We want the pressure at which the band gap of AlIn2N3 (P-3m1) comes to 1.953 eV, give or take 0.020 eV, and we are finding it with r2SCAN in VASP 6.6.1. Only 0, 2, 4 and 8 GPa are open to us as settings for the runs.

The first run, at 0 GPa, gives 1.651 eV. A value that is too low from the very end of the range narrows things down to one side. Our next run therefore used 4 GPa, and it returned 1.808 eV. The linear estimate from the two most recent runs is about 7.7 GPa, so we went to the nearest available setting, 8 GPa. That gives 1.955 eV. That result falls inside the tolerance, which completes the search.

Below is the complete list of runs, kept in the order they were made.

```
pressure (GPa),band gap (eV)
0,1.651
4,1.808
8,1.955
```